The question is which biaxial strain in the (0001) plane brings the density of Si11Sn (R3) to 2.728 g/cm³, within 0.010 g/cm³. Calculations with LDA in the unnamed code answer it. The available settings are limited to 0, +1.5, +3 and +4.5 %.

At 0 % the result is 2.871 g/cm³. The value is too high. Since stretching a crystal usually lowers its density, the next setting is +3 %, which gives 2.733 g/cm³. The target was 2.728 g/cm³. This result is within tolerance, and the search stops here.